Of 14 crystals that contain indium, one is sought whose shear modulus comes to 19 GPa, within 4 GPa. Each candidate is calculated in turn with LDA in Quantum ESPRESSO. From earlier calculations, the candidates have the following values of volume per atom:

| candidate | structure | volume per atom (Å³) |
|---|---|---|
| SrIn2H2 | P-3m1 | 17.906 |
| Al2InSb3 | I-4m2 | 29.984 |
| Li5InTeN2 | P4/mmm | 15.590 |
| In3As2P | I-4m2 | 26.466 |
| AlIn2As3 | P-3m1 | 20.585 |
| YSc2InN4 | Pmm2 | 12.006 |
| TaInNi2 | Heusler | 13.742 |
| ScInCu2O4 | P-3m1 | 12.621 |
| YScInN3 | P3m1 | 12.323 |
| InBN2 | P-4m2 | 9.649 |
| In2AsP | P-4m2 | 25.981 |
| Al2InAs3 | I-4m2 | 23.916 |
| GaInAs2 | P-4m2 | 24.657 |
| LaIn | CsCl type | 28.611 |

The search is guided by a trend seen in earlier results for crystals that contain indium: where the volume per atom is larger, the shear modulus is mostly lower. First comes ScInCu2O4. Its shear modulus is 44 GPa. Since the value lies above the target, SrIn2H2 is chosen next for its larger volume per atom of 17.906 Å³. It yields 32 GPa. By a linear estimate, the target lies at a volume per atom of about 23.631 Å³. The next candidate is Al2InAs3, nearest at 23.916 Å³, with a result of 36 GPa. For Al2InAs3, the result moved the wrong way. The volume per atom is therefore not the only guide. To lower the result, a crystal with a larger volume per atom is taken: In3As2P (26.466 Å³). Its result is 29 GPa. Too high, so the search moves to a larger volume per atom. The choice is LaIn, with 28.611 Å³, which gives 22 GPa. This crystal meets the target of 19 GPa within the tolerance and is the one that was looked for.